### Search over biaxial strain in the (010) plane for a target density of AlGa2P3 (Cm)

Which biaxial strain in the (010) plane gives AlGa2P3 (Cm) a density of 3.598 g/cm³ within 0.007 g/cm³? Calculations with PBEsol in VASP 6.6.1 answer this. Calculations are available only at -1, 0, +1 and +2 %.

The search begins at +2 %, with a result of 3.450 g/cm³. The current value is too low. It is known that stretching a crystal usually lowers its density. Accordingly, 0 % comes next and yields 3.551 g/cm³. A straight line through the last two results puts the target near -0.9 %. We run the nearest available setting, -1 %, and get 3.600 g/cm³. With the result this close to 3.598 g/cm³, within the tolerance, no further runs are needed. The search took three runs.